Tuning the band gap of ScIn3O6 (R3) by biaxial strain in the (0001) plane

Goal: a band gap of 4.39 eV (within 0.02 eV) for ScIn3O6 (R3), reached by changing the biaxial strain in the (0001) plane. Calculations were done with GLLB-SC in GPAW 26.7.0. The crystal structures had been relaxed with PBEsol before these calculations. Calculations could be set up at -1.5, 0, +1.5 and +3 % and at no other settings.

The first run, at 0 %, gave 4.29 eV. Because the value was too low and one run gave no direction, we made a second run at +1.5 %. It came out at 4.11 eV.

Following a straight line through the last two points, the target should be reached near −0.8 %. We used −1.5 %, the nearest available setting, and obtained 4.38 eV. The value was within the tolerance, so we stopped after three runs.